**Screening of films that contain aluminium for a given band gap**

Among 12 films that contain aluminium, we seek one with a band gap of 0.816 eV within 0.080 eV. The calculations use r2SCAN as implemented in VASP 6.6.1, one candidate at a time.

Previous calculations provide the mean nearest-neighbour distance for all candidates. The table below collects them.

| candidate | crystal structure | film | mean nearest-neighbour distance (Å) |
|---|---|---|---|
| SrAl4(100) | I4/mmm | 8.8 Å | 2.80 |
| Al2B3As5(100) | C2 | 12.4 Å | 2.17 |
| Al4InSb4P(100) | I-4 | 19.2 Å | 2.57 |
| HfAl(110) | Cmcm | 12.3 Å | 2.73 |
| Al2AsP(110) | Pmn2_1 | 6.8 Å | 2.33 |
| Al3CuRu(110) | I4mm | 6.6 Å | 2.54 |
| AlInAs2(11-20) | R3m | 4.2 Å | 2.45 |
| Sc2AlN3(001) | I4/mmm | 19.6 Å | 2.07 |
| AlGa2As3(010) | Cmc2_1 | 6.9 Å | 2.40 |
| Al4GaAs5(010) | Cm | 4.0 Å | 2.38 |
| AlIn2SbP2(010) | Imm2 | 8.6 Å | 2.52 |
| Al2GaSb2As(100) | Imm2 | 8.6 Å | 2.51 |

In earlier results for films that contain aluminium, a larger mean nearest-neighbour distance usually accompanies a smaller band gap. Candidates are chosen with this in mind.

Our first candidate, Al3CuRu(110), yields 0.000 eV. This falls short of the target. The next candidate has a smaller mean nearest-neighbour distance. We choose Al2AsP(110), with 2.33 Å, which yields 2.058 eV. A linear estimate from the last two results suggests a mean nearest-neighbour distance near 2.46 Å. The closest remaining candidate is AlInAs2(11-20), with 2.45 Å. Its result is 2.099 eV. The result for AlInAs2(11-20) moved away from the target, against the rule of thumb. The mean nearest-neighbour distance is therefore not the only factor. The search continues. Since the value is above the target, we try AlIn2SbP2(010), with a larger mean nearest-neighbour distance of 2.52 Å. This gives 0.852 eV. The target, 0.816 eV, is thus met by this crystal. In total the search took four runs.